Tuning the Fermi velocity of AgMo (Cmmm) by biaxial strain in the (001) plane

Calculations with PBEsol in VASP 6.6.1 serve to establish the biaxial strain in the (001) plane at which AgMo (Cmmm) attains a Fermi velocity of 5.68 ×10⁵ m/s, within 0.02 ×10⁵ m/s. The available runs are restricted to the settings -1.6, -0.8, 0, +0.8 and +1.6 %.

Starting at 0 %, the calculation returns 5.61 ×10⁵ m/s.

This is below the target, and a single run does not show in which direction to move. A second run is therefore made at +1.6 %. It gives 5.47 ×10⁵ m/s.

Drawing a straight line through the two most recent results gives about -0.80 % for the target. The run at -0.8 %, the nearest available setting, gives 5.69 ×10⁵ m/s.

At -0.8 % the result is 5.69 ×10⁵ m/s, which meets the target of 5.68 ×10⁵ m/s. The search took three runs.